Using HSE06+D3(BJ) in the unnamed plane-wave code, the minimum direct gap of 16 crystals of three elements is calculated one candidate at a time until one lies within 0.10 eV of 0.89 eV. All calculations start from structures relaxed with r2SCAN+D3(BJ). For all candidates, the mean atomic mass is known in advance:

\begin{tabular}{lrr}
\hline
candidate & structure & mean atomic mass (u) \\
\hline
Al2GaTe3 & C2/m & 84.4 \\
Ge3As2P & C2/m & 66.5 \\
HfSnS4 & P-3m1 & 70.9 \\
H2C7S6 & P-1 & 18.6 \\
Pt2Sn3S10 & C2/m & 71.1 \\
H2Se6C7 & P-1 & 37.3 \\
H8C13S & P2/c & 8.9 \\
ZrHfS4 & P-3m1 & 66.3 \\
TeH8C13 & P2/c & 13.3 \\
AuC2N3 & Cmcm & 43.8 \\
HfTiS4 & P-3m1 & 59.1 \\
Zn2In2S5 & R3m & 57.9 \\
GeBiTe3 & P-31m & 132.9 \\
H8C16O3 & P2\_12\_12\_1 & 9.2 \\
H2C7O6 & P-1 & 12.1 \\
ZnH6C2 & P2\_1/c & 10.6 \\
\hline
\end{tabular}

Among crystals of three elements, a higher mean atomic mass has mostly gone with a smaller minimum direct gap in earlier results, and the search uses this as a guide.

A first calculation for TeH8C13 gives 2.98 eV. Above the target, the search moves to a higher mean atomic mass and takes HfSnS4 (70.9 u). This gives 2.52 eV. The result exceeds the target. The next candidate therefore has a higher mean atomic mass: GeBiTe3 (132.9 u), which gives 0.82 eV. This crystal meets the target of 0.89 eV within the tolerance, and the search stops.